Which pressure brings the lattice parameter c of LaClO (P4/nmm) to 6.74 Å, within 0.01 Å? Calculations with PBEsol, done in VASP 6.6.1, settle this. Runs are possible only at 0, 1.5, 3 and 4.5 GPa.

Start at 4.5 GPa. The run gives 6.69 Å. The value is too low. We know that pressure usually shortens the lattice parameters. So we move to 3 GPa. The result is 6.74 Å. The target 6.74 Å is met within the tolerance. The search ends here.